Among 10 films that contain magnesium, one with a surface energy within 0.070 J/m² of 0.691 J/m² is sought. Calculations are performed with PET-OMat-S in UPET 0.3.1 for a single candidate at a time. The mean nearest-neighbour distance of each candidate is known from earlier calculations and is listed below.

| candidate | crystal structure | film | mean nearest-neighbour distance (Å) |
|---|---|---|---|
| MgHfN2(110) | I-42d | 3.4 Å | 1.962 |
| MgCu2O3(010) | Pmmn | 9.5 Å | 1.963 |
| MgZr2TiBi2(100) | Immm | 8.3 Å | 2.969 |
| Mg2ZnAg(110) | Heusler | 9.4 Å | 2.849 |
| MgAl2AgAu2(10-10) | P-3m1 | 15.5 Å | 2.670 |
| MgHg2(110) | I4/mmm | 11.1 Å | 2.961 |
| MgAlB4(100) | Immm | 7.6 Å | 1.924 |
| MgCd(110) | Pmma | 8.2 Å | 2.999 |
| MgSiN2(010) | Pna2_1 | 16.2 Å | 1.814 |
| MgPbSeS(11-20) | R3m | 8.1 Å | 2.559 |

The choice of candidates is guided by earlier results for films that contain magnesium, in which a larger mean nearest-neighbour distance mostly accompanies a lower surface energy.

For MgCd(110), the first candidate, the surface energy comes out as 0.496 J/m².

Since the result is too low, the search moves to a smaller mean nearest-neighbour distance. The candidate Mg2ZnAg(110), whose mean nearest-neighbour distance is 2.849 Å, gives 0.693 J/m².

It is thus the crystal that was sought, and the search ends here.